Goal for GaIn5Sb6 (C2/m): find the pressure that gives a lattice parameter a of 13.1972 Å, to within 0.0090 Å. Runs are done in VASP at the PBE level. Runs can be done only at 0, 0.5, 1 and 2 GPa.

Starting at 0 GPa, the calculation gives 13.3724 Å. Pressure usually shortens the lattice parameters. With the value too high, that points to 0.5 GPa as the next setting. Result: 13.3231 Å. The last two runs, joined by a straight line, put the target near 1.78 GPa. Next is 2 GPa, the nearest available, with 13.1939 Å. This meets the target of 13.1972 Å. Search ends.